Goal: find the biaxial strain in the (001) plane that brings the density of Co2Ni3Si10 (C2/m) to 4.97 g/cm³, give or take 0.01 g/cm³. Method: PET-OMat-S, code: UPET. Only -2, -1, 0, +1 and +2 % are available as settings for a run.

At 0 % the result is 4.89 g/cm³. Our last value was too low, and since stretching a crystal usually lowers its density, we know where to look next. The run at -2 % gives 4.98 g/cm³. This is close enough to the target of 4.97 g/cm³, and the search stops after two runs.